Here the search runs over crystals, not settings: 15 crystals that contain aluminium, each calculated in turn with HSE06 in VASP 6.6.1, until one has an elastic constant C11 of 341 GPa within 10 GPa. Here is the mean nearest-neighbour distance of each candidate, as found in earlier calculations.

```
candidate            mean nearest-neighbour distance (Å)
AlAgHg2Te4 (I-42m)                                 2.708
Al2CuAgO4 (P-6m2)                                  1.919
Al4CN2O (I-42m)                                    1.905
LaAlO3 (R-3c)                                      2.019
MgAl2O4 (spinel)                                   1.919
AlCd2AgSe4 (I-42m)                                 2.498
AlN (wurtzite)                                     1.886
Al4GaAs3P2 (I-4m2)                                 2.414
AlAgTe2 (I-42d)                                    2.675
AlCdPS (R3m)                                       2.371
MgZrAlIr (F-43m)                                   2.773
Al4GaSb2As3 (I-4m2)                                2.527
Al4SeCN2 (I-42m)                                   1.994
NbAlPb2O6 (Fm-3m)                                  2.103
AlCd2AgTe4 (I-42m)                                 2.707
```

Earlier results for crystals that contain aluminium show that those with a larger mean nearest-neighbour distance mostly have a lower elastic constant C11. We use this to guide the choice.

First comes AlN: 411 GPa.

The result is above the target, so we move to a larger mean nearest-neighbour distance. The crystal NbAlPb2O6, at 2.103 Å, gives 290 GPa.

A straight line through the last two results puts the target at a mean nearest-neighbour distance of about 2.012 Å. Of the crystals left, LaAlO3 (2.019 Å) comes nearest, and it gives 346 GPa.

LaAlO3 gives 346 GPa, close enough to 341 GPa, so the search ends here after three runs.